## Finding a desired band gap among crystals of space group P4/nmm

We search 9 crystals of space group P4/nmm for a band gap of 1.15 eV. The tolerance is 0.10 eV. Candidates are calculated one after the other with r2SCAN+D3(BJ) in VASP. Before these calculations, all structures had been relaxed with PBE+D3(BJ).

The known mean atomic masses of the candidates are as follows.

| candidate | mean atomic mass (u) |
|---|---|
| LaBiS2O | 85.6 |
| CaCdF4 | 38.1 |
| ZnSnO2 | 54.0 |
| BaSnF4 | 55.3 |
| SnPbO2 | 89.5 |
| ZnSe | 72.2 |
| As2Te | 92.5 |
| Sb2Te | 123.7 |
| Bi2S2O | 99.6 |

Among crystals of space group P4/nmm, those with a higher mean atomic mass mostly have a smaller band gap, according to earlier results. The search uses this trend.

First, ZnSnO2: the band gap is 1.50 eV.

Since the value is too high, we try BaSnF4. Its mean atomic mass of 55.3 u is higher. The result is 3.91 eV.

The value for BaSnF4 moved away from the target. Thus mean atomic mass is not the only factor. We go on. Since the value is too high, we try Sb2Te. Its mean atomic mass of 123.7 u is higher. The result is 0.00 eV.

Linear estimate: a mean atomic mass of about 103.6 u. Nearest remaining candidate: Bi2S2O, at 99.6 u. Result: 1.09 eV.

This crystal matches the target of 1.15 eV. No further candidates are needed.